Which of 12 crystals that contain indium has a band gap of 1.371 eV, within 0.070 eV? To find out, the band gap is calculated for one candidate at a time with HSE06@PBE in GPAW. It should be kept in mind that the geometries come from a prior relaxation with PBE.

We already have the mean atomic mass for all candidates, and it is listed below.

```
candidate	structure	mean atomic mass (u)
In2BrCl	P4/mmm	86.25
Al3GaIn2As6	Cm	69.15
Ca2InAgO4	P4/mmm	45.86
Ga3In2As2P3	Cm	68.16
Al2InP3	P3m1	43.62
AlInO3	R3c	37.96
Al2Ga2InAs4P	Cm	63.89
Ga3InP4	Cm	55.99
YAlInN3	P2_1	45.45
AlGaIn2As3P	Pmm2	72.76
Ga5In3P8	P3m1	58.80
GaInCd2O5	P6_3/mmc	54.37
```

The choice of candidates is guided by what earlier results show for crystals that contain indium, namely that those with a higher mean atomic mass mostly have a smaller band gap.

Our first calculation is for YAlInN3, and it returns a band gap of 3.010 eV.

Since the value lies above the target, we turn to a crystal with a higher mean atomic mass, namely Al3GaIn2As6 with 69.15 u, and obtain 1.151 eV.

Drawing a straight line through the two latest results, we expect the target near a mean atomic mass of 66.35 u. The closest remaining candidate is Ga3In2As2P3 (68.16 u), which yields 1.152 eV.

Because the last value is too low, the next candidate should have a lower mean atomic mass. Al2Ga2InAs4P, at 63.89 u, is chosen and yields 1.438 eV.

The calculation for Al2Ga2InAs4P gives 1.438 eV, which meets the target of 1.371 eV. In total, four runs were needed.